### The electron affinity of films with (100) faces: locating a target value

We have 14 films with (100) faces. We look for one with an electron affinity of 3.10 eV, within 0.10 eV. Each candidate is calculated separately with PBE, using GPAW 26.7.0. From earlier calculations, each candidate has a known band gap. The table gives them.

<table>
<tr><th>candidate</th><th>crystal structure</th><th>film</th><th>band gap (eV)</th></tr>
<tr><td>Si3Ge2Sn(100)</td><td>Imm2</td><td>4.1 Å, H-capped</td><td>1.527</td></tr>
<tr><td>AlGa2As3(100)</td><td>Imm2</td><td>4.1 Å</td><td>1.738</td></tr>
<tr><td>HfPtGe2(100)</td><td>Pmn2_1</td><td>3.9 Å</td><td>0.000</td></tr>
<tr><td>Mg3ZnO4(100)</td><td>–</td><td>8 Å, Mg at the surface</td><td>2.334</td></tr>
<tr><td>BaBrCl(100)</td><td>P4/nmm</td><td>9.9 Å</td><td>4.696</td></tr>
<tr><td>SnO2(100)</td><td>rutile</td><td>9.7 Å</td><td>1.509</td></tr>
<tr><td>Si3S2O4(100)</td><td>–</td><td>8 Å, S at the surface</td><td>4.511</td></tr>
<tr><td>Al2Ga3AsP4(100)</td><td>Imm2</td><td>5.9 Å</td><td>0.511</td></tr>
<tr><td>MgZnO2(100)</td><td>C2/m</td><td>6.4 Å</td><td>2.098</td></tr>
<tr><td>MgZnTe2(100)</td><td>Pmn2_1</td><td>6.7 Å</td><td>2.333</td></tr>
<tr><td>Al5AsP4(100)</td><td>I-4</td><td>17.6 Å</td><td>0.577</td></tr>
<tr><td>ScSnSe2I(100)</td><td>I-4m2</td><td>6.8 Å</td><td>0.698</td></tr>
<tr><td>Al2GaP3(100)</td><td>I-4m2</td><td>5.8 Å</td><td>0.521</td></tr>
<tr><td>TeSe(100)</td><td>C2</td><td>16.5 Å</td><td>0.613</td></tr>
</table>

What do earlier results tell us? For films with (100) faces, the electron affinity is mostly smaller when the band gap is larger. We pick candidates with this in mind. The first candidate is Mg3ZnO4(100). Its electron affinity comes out as 2.50 eV. We are too low. A crystal with a smaller band gap should help. AlGa2As3(100) has 1.738 eV and gives 3.64 eV. A linear estimate from the last two results gives a band gap of about 2.020 eV. Among the crystals left, MgZnO2(100) is nearest, at 2.098 eV. There we get 3.10 eV. So this is the crystal we wanted. The search took three runs.